### Setting the biaxial strain in the (001) plane to reach a chosen volume per atom in GeSnO4 (P2_1/c)

For GeSnO4 (P2_1/c), we search for the biaxial strain in the (001) plane that brings the volume per atom to 10.782 Å³. A result within 0.020 Å³ counts as a match. The method is rigid-ion Morse, and the program is LAMMPS. The runs are limited to -0.8, 0, +0.8 and +1.6 %.

At 0 %, the first run gives 10.619 Å³. The value so far is too low. We know that stretching a crystal usually gives it more volume. So the next run used +0.8 %. It gave 10.732 Å³. We moved in the right direction but did not reach the target. So we continue to +1.6 %. The result is 10.847 Å³. The settings +0.8 % and +1.6 % are neighbours. The target of 10.782 Å³ lies between their results. Neither result is within the tolerance. The closest one is +0.8 %, with 10.732 Å³. A straight line between the two results reaches the target at about +1.15 %.